**Progress report: pressure and the change in volume per atom of VW4Si10 (I4/mmm)**

For VW4Si10 (I4/mmm), I want to know at which pressure the change in volume per atom equals -0.90 % to within 0.10 %. I run SIESTA with PBE at a series of settings to find out. I have set up calculations at 2, 4, 6 and 8 GPa only. Settings between these values are not possible.

I started at 8 GPa, which gives -3.58 %. First run: extreme setting, value too low. Remaining settings lie on one side. Run at 4 GPa gives -1.86 %.

From a straight line through the two most recent points, the target should be near 1.8 GPa. Running at 2 GPa, the closest available setting, gives -0.95 %. This meets the target within the tolerance, so I concluded the search after three runs.